Screening crystals that contain oxygen for a given effective electron mass

The question is which of 8 crystals that contain oxygen has an effective electron mass within 0.01 mₑ of 0.60 mₑ. AM05+U calculations in VASP are done for one candidate at a time. All structures used here had previously been relaxed with PBEsol.

For each candidate, the band gap is already known from earlier calculations and is shown in the table.

```
candidate   structure  band gap (eV)
CrSbO3            R3c            2.3
MgCo2O3          P3m1            1.3
Ba2SrTi3O9       Cmmm            2.1
ScInCu2O4        C2/m            1.7
GaInCu2O4        C2/m            1.0
V2Zn2O7          C2/m            2.3
AlInCu2O4        C2/m            1.4
CuBiO2           R-3m            0.9
```

For crystals that contain oxygen, earlier results indicate that the effective electron mass is mostly larger when the band gap is larger. This rule guided the next choice.

1. The first calculation is for GaInCu2O4 and gives 0.37 mₑ.
2. The value is below the target, and AlInCu2O4, with a larger band gap of 1.4 eV, is tried next. It gives 0.43 mₑ.
3. Since the value is too low, the next candidate should have a larger band gap. ScInCu2O4 (1.7 eV) is chosen and gives 0.45 mₑ.
4. The result is too low, so a crystal with a larger band gap is chosen next: Ba2SrTi3O9, with 2.1 eV. It gives 0.60 mₑ.

The result matches the target of 0.60 mₑ, so this is the crystal sought. The search took four runs.